The aim is to find, among 15 films that contain cadmium, a crystal whose band gap is 0.971 eV to within 0.100 eV. Candidates are calculated one after another using PBEsol in the unnamed code.

For each candidate, the mean nearest-neighbour distance has already been calculated. These values are as follows.

```
candidate          crystal structure                    film  mean nearest-neighbour distance (Å)
ThZr2Cd6(11-20)                    –  8 Å, Zr at the surface                                 2.97
BaMgCdGe2(100)                     –  9 Å, Cd at the surface                                 2.80
Zn4CdTeSe4(010)                 Imm2                   8.2 Å                                 2.44
CdSn4Se5(100)                   I4/m                   4.7 Å                                 2.75
Cd4HgTe4Se(100)                 Imm2                   6.8 Å                                 2.71
CdSnO3(11-20)                    R-3                   5.5 Å                                 2.05
SrCaCd4Sb4(010)                 C2/m                   9.4 Å                                 2.90
Zn2CdSe2S(11-20)                P3m1                   6.0 Å                                 2.37
Li2CdAg(110)                   F-43m                   9.1 Å                                 2.74
CdSiN2(010)                   Pna2_1                   6.7 Å                                 1.82
MgZn2Cd3O6(10-10)               P31m                  15.2 Å                                 1.99
CdTe(110)                zinc blende                   9.2 Å                                 2.76
CdSO4(100)                    Pmn2_1                  13.0 Å                                 1.61
Cd2SiSnP4(100)                   I-4                  14.4 Å                                 2.35
CdBiBrO2(010)                 P2_1/m                   4.2 Å                                 2.20
```

The selection is guided by a trend seen in earlier results for films that contain cadmium: those with a larger mean nearest-neighbour distance tend to have a smaller band gap.

Calculation begins with CdSn4Se5(100), which gives 0.000 eV. Being too low, the last result points to a smaller mean nearest-neighbour distance. Cd2SiSnP4(100), with 2.35 Å, is calculated next and gives 0.930 eV. This crystal therefore meets the requirement, and the search concludes after two runs.